Our aim is to tune the pressure until the density of Ni3Pt2Si3Ge2 (P3m1) equals 9.30 g/cm³ within 0.07 g/cm³, with every step computed using PBEsol in VASP. The calculations, however, can only be carried out at 0, 3, 6 and 12 GPa, and at no other settings.

The first run, at 0 GPa, gives 8.80 g/cm³.

The result up to this point is too low. It is known that pressure raises the density, so the setting has to be shifted accordingly, and with 3 GPa the calculation gives 9.00 g/cm³.

The linear estimate based on the two most recent runs is about 7.5 GPa. Since 6 GPa is the nearest setting available, we calculate there and find 9.18 g/cm³.

The previous step moved toward the target without reaching it. We therefore continue to 12 GPa, where the result is 9.51 g/cm³.

No available setting reaches the target. The two neighbouring settings 6 GPa and 12 GPa bracket 9.30 g/cm³, yet both results miss it by more than the tolerance. Of these, 6 GPa comes closest with 9.18 g/cm³, and a linear interpolation places the target at about 8.2 GPa.